Strain along [010] under uniaxial stress as a control on the band gap of GeSnSe2 (Pm)

I now ask what strain along [010] under uniaxial stress brings the band gap of GeSnSe2 (Pm) to 0.607 eV, allowing a tolerance of 0.005 eV. To find out, I carried out a series of rev-vdW-DF2 calculations in VASP. Calculations are available only at the following settings: -1.5, -0.75, 0, +0.75 and +1.5 %.

At 0 %, the starting point, the result is 0.562 eV. That is too low, but from one point alone I cannot tell which direction raises it. I therefore tried +0.75 % and obtained 0.597 eV. Since the last change brought the value closer but not close enough, I went further, to +1.5 %, where the result is 0.609 eV. The result falls within the tolerance, and three runs were enough to reach it.